## Locating a wanted band gap among crystals that contain oxygen

The band gap of 13 crystals that contain oxygen is calculated one by one with PBE in ABINIT until one comes within 0.20 eV of 2.24 eV. The crystal structures had been relaxed with PBEsol before these calculations. The mean atomic mass of each candidate is already known and is listed below.

| candidate | structure | mean atomic mass (u) |
|---|---|---|
| NaAgO | P4/nmm | 49.0 |
| SiO2 | C2/c | 20.0 |
| Li2TaAgO4 | P-6m2 | 45.8 |
| Y3AlO6 | Cm | 39.0 |
| NbRuO4 | Cmmm | 43.0 |
| NbPb2SbO6 | Amm2 | 72.5 |
| BaSrTi2O6 | Fm-3m | 41.7 |
| BaTiAl2O6 | I-42m | 33.5 |
| Ba2CaMoO6 | I4/m | 50.7 |
| TaNbAg2O6 | Fm-3m | 58.6 |
| CO2 | P6_222 | 14.7 |
| Na2MoSnO6 | R-3 | 35.7 |
| ScBO3 | R-3c | 20.8 |

Since earlier results for crystals that contain oxygen show that those with a higher mean atomic mass mostly have a smaller band gap, the mean atomic mass of each candidate offered a guide to where its band gap would lie.

Starting with TaNbAg2O6, the calculation gives 1.77 eV.

The result is too low. Turning to a lower mean atomic mass, the next candidate is Ba2CaMoO6 (50.7 u), which gives 2.29 eV.

This is the crystal sought, since its result meets the target of 2.24 eV.